## Working out the biaxial strain in the (001) plane needed for a given mean nearest-neighbour distance in Ba2TaAlO6 (P4/mmm)

We used VASP with PBEsol to work out which biaxial strain in the (001) plane gave Ba2TaAlO6 (P4/mmm) a mean nearest-neighbour distance of 2.127 Å, allowing 0.002 Å either way. Only the settings -2, -1, 0, +1 and +2 % are admissible for the calculations.

To begin with we ran at 0 %, and the result was 2.133 Å.

At this point the value was too high. We knew that stretching a crystal usually moves its atoms apart, so we moved to -2 %, which gave 2.113 Å.

We drew a straight line through the last two points, which hit the target near -0.6 %. We ran at -1 %, the closest setting we had, and got 2.124 Å.

The target, 2.127 Å, fell between the results for -1 % and 0 %, two settings right next to each other. Neither result was close enough, so the search stopped there. The best we had was -1 %, at 2.124 Å. Interpolating linearly, we estimated that the target lay at about -0.7 %.